We search 15 crystals that contain lead for a formation energy of -2.383 eV/atom within 0.100 eV/atom, calculating each candidate separately with SevenNet-0 in SevenNet 0.13.0.

Earlier calculations give the volume per atom of each candidate, listed below.

| candidate | volume per atom (Å³) |
|---|---|
| HfSiGePbO8 (P-1) | 11.11 |
| PbTiO3 (cubic perovskite) | 12.53 |
| GePbB2O6 (R-3) | 11.42 |
| Si8Pb5C (R3m) | 22.99 |
| CaTiBePb2 (P4/nmm) | 23.26 |
| BaSrZrPbO6 (Pmmm) | 15.59 |
| ZrNbPb2O6 (Pmm2) | 14.59 |
| Ba6Sr6Pb4SO3 (Fmm2) | 33.10 |
| SrPbO3 (cubic perovskite) | 15.79 |
| Mg3PbF8 (Pm-3m) | 12.17 |
| CaHf2PbO6 (Pmm2) | 14.29 |
| GeSn4Pb7 (Cm) | 39.94 |
| K2Si2Pb2O7 (P-3) | 17.21 |
| Sc2TiPbO6 (P4/mmm) | 12.82 |
| BaZrHfPbO6 (P4mm) | 14.97 |

This trend holds for crystals that contain lead in earlier results: as the volume per atom gets larger, the formation energy mostly gets higher. It guides which candidate comes next.

The first candidate is BaZrHfPbO6, with a formation energy of -2.920 eV/atom. Too low, so we choose K2Si2Pb2O7, whose volume per atom is larger at 17.21 Å³. Its result is -2.176 eV/atom. The last two results, joined by a straight line, point to a volume per atom of about 16.59 Å³. Of the candidates left, SrPbO3 lies closest with 15.79 Å³. It gives -1.642 eV/atom. The result for SrPbO3 moves away from the target, against the rule of thumb, so the volume per atom is not all that counts. Since the value is too high, we move to a smaller volume per atom and calculate BaSrZrPbO6 (15.59 Å³), which yields -2.467 eV/atom. This crystal meets the target, and the search ends.